I want the biaxial strain in the (001) plane at which Si5GeSnC5 (Cm) has a density of 3.138 g/cm³, to within 0.010 g/cm³. The runs are PBEsol calculations in the unnamed code. The settings available to me are -2, -1, 0, +1 and +2 %, and no others.

Run 1, at 0 %, gives 3.236 g/cm³. The value so far is too high. Since stretching a crystal usually lowers its density, I moved to +1 %, which gives 3.188 g/cm³. Taking the last two points as a straight line puts the target at roughly +2.0 %, so I go to +2 %, the nearest setting. It gives 3.141 g/cm³. That is within the tolerance, so I stop here after three runs.